The task for YNbO4 (P-4m2) is to find the pressure that brings its volume per atom to 10.805 Å³, within 0.050 Å³, using SCAN calculations in VASP. Runs can be done at 0, 5, 10, 15 and 20 GPa only.

A first run is made at 0 GPa and gives 11.554 Å³. Result too high at this point. It is known that pressure lowers the volume per atom. Following that, 5 GPa was tried and gave 11.267 Å³.

Fitting a straight line to the last pair of runs points to about 13.0 GPa. At 15 GPa, the nearest setting on offer, the result is 10.785 Å³. This meets the tolerance. Search finished.